### Al4Bi2O9 (Pbam): biaxial strain in the (001) plane required for a target volume per atom

The question is at which biaxial strain in the (001) plane the volume per atom of Al4Bi2O9 (Pbam) reaches 12.60 Å³, within 0.04 Å³. Calculations with PBE in CP2K 2026.2 answer it. Calculations are available only at -2, -1, 0, +1 and +2 %.

At 0 %, the first run yields 12.42 Å³. The result is too low, and because stretching a crystal usually gives it more volume, the search moves to +2 %, where the value is 12.81 Å³. A straight line through the last two runs reaches the target at about +0.9 %. The nearest available setting, +1 %, gives 12.61 Å³. With this value inside the tolerance, no further runs are needed.